## Finding the pressure that gives FePd (CsCl type) a set density

Which pressure gives FePd (CsCl type) a density of 9.848 g/cm³, within 0.010 g/cm³? Runs with r2SCAN in VASP 6.6.1 settle it. Runs can be done only at 0, 1.5, 3 and 4.5 GPa.

The run at 0 GPa comes first and returns 9.595 g/cm³.

The value so far is too low. Since pressure raises the density, the next setting is 1.5 GPa, which gives 9.680 g/cm³.

A linear estimate based on the last two runs gives about 4.5 GPa. The closest setting available is 4.5 GPa, with 9.844 g/cm³.

Done: 4.5 GPa gives 9.844 g/cm³, within the tolerance.